# The volume per atom of Ti2TaNbSi4 (Pmmm) as a function of biaxial strain in the (010) plane

At which biaxial strain in the (010) plane does the volume per atom of Ti2TaNbSi4 (Pmmm) reach 15.192 Å³, within 0.030 Å³? We answer this with PBE calculations in VASP 6.6.1. The choice of settings is limited to -1.6, -0.8, 0, +0.8 and +1.6 %.

Starting at 0 % gives 15.337 Å³. So far the result is too high. We know that stretching a crystal usually gives it more volume. This points to -0.8 % as the next setting, which gives 15.195 Å³. This falls within the tolerance. The search is complete after two runs.